The question is at which biaxial strain in the (0001) plane the density of HfSn2S6 (P-3m1) reaches 5.01 g/cm³, within 0.01 g/cm³. We answer it with r2SCAN+D3(BJ) calculations in VASP 6.6.1. Only -3, -2, -1 and 0 % are possible settings for a run here.

We start at 0 % and get 4.94 g/cm³. The value so far is too low. Since stretching a crystal usually lowers its density, the next setting to try is −1 %, and it gives 5.02 g/cm³. That is inside the tolerance. No further runs are needed. If we interpolate, the exact value 5.01 g/cm³ falls at roughly −0.88 %.